Dependence of the in-plane stress of Zn4S3O (P3m1) on biaxial strain in the (0001) plane

Calculations with PBE+D3(BJ) in SIESTA are used to find the biaxial strain in the (0001) plane that gives Zn4S3O (P3m1) an in-plane stress of 2.2 GPa, with a tolerance of 0.3 GPa. Runs are available at -2, -1, +1 and +2 % and at no intermediate or further settings.

Starting at +2 %, the calculated value is 2.7 GPa.
It is known that more stretching needs more tensile stress. With the current value too high, this points to +1 % as the next setting. The run gave 1.4 GPa.
The target of 2.2 GPa lies between the results for +1 % and +2 %, which are neighbouring settings, but neither result is within the tolerance. The closest is +2 %, with 2.7 GPa. A straight line between the two results reaches the target at about +1.6 %.